Picking a crystal by its minimum direct gap among crystals that contain carbon

The goal: among 13 crystals that contain carbon, find a minimum direct gap of 1.44 eV. Within 0.10 eV is fine. The minimum direct gap comes from HSE06@PBE, run in GPAW 26.7.0, candidate by candidate. The geometries here were relaxed with LDA first. These calculations used them as they were.

Here's the mean atomic mass of each candidate. That part is known already.

```
candidate  structure  mean atomic mass (u)
SiCO4           Cmmm                    17
SnC2O6          C222                    27
NaCNO            R3m                    16
SiC         wurtzite                    20
HfSi7C8         P3m1                    29
SiC           P6_3mc                    20
Zr3Si5C8         P-4                    32
Al2CO          P-6m2                    20
Si5GeC6         P3m1                    24
SnC           P6_3mc                    65
SiC             P3m1                    20
Si3SnC4        P-43m                    31
ZrSi7C8         P3m1                    24
```

We look at earlier results for crystals that contain carbon. Those with a higher mean atomic mass mostly show a smaller minimum direct gap. So we choose with that in mind.

1. First candidate: Si5GeC6. Result: 4.15 eV.
2. Above target. Next is Zr3Si5C8, whose mean atomic mass is higher, at 32 u. We get 1.15 eV.
3. Linear estimate: a mean atomic mass of about 31 u. Closest remaining: Si3SnC4, at 31 u. Value: 2.55 eV.

That was three runs in total. Put the results next to the search rule and we get a window for the mean atomic mass, from 31 u to 32 u. None of the untried crystals fits in that window. The nearest value we saw was for Zr3Si5C8: 1.15 eV.